Which of 11 crystals that contain zinc has a mean nearest-neighbour distance of 2.51 Å, within 0.03 Å? The mean nearest-neighbour distance is calculated for one candidate at a time, with r2SCAN in VASP. All candidates have a known mean atomic mass. The table gives these values.

```
candidate             mean atomic mass (u)
NaZn3Al (P6/mmm)                     49.22
MgZn2Te3 (Imm2)                      89.64
Zn2SnF6 (P-62m)                      40.38
Mg3Zn4O7 (Cm)                        31.89
ZnSiAsP (I2_12_12_1)                 49.84
ZnSnSbP (Pmm2)                       84.21
Zn3BN3 (P4/mmm)                      35.57
ZnCuO2 (I4_1/amd)                    40.23
Zn2Cd9HgS12 (Cm)                     71.99
ZnPt (R-3m)                         130.23
ZnAgH2 (P4/mmm)                      43.82
```

We choose candidates using a trend in earlier results for crystals that contain zinc. In these, the mean nearest-neighbour distance is mostly larger when the mean atomic mass is higher.

1. For Zn2Cd9HgS12, the first candidate, the calculated mean nearest-neighbour distance is 2.47 Å.
2. This is too low, so the next candidate has a higher mean atomic mass: ZnSnSbP, with 84.21 u. It gives 2.51 Å.

This crystal is the one we looked for. The search ends here.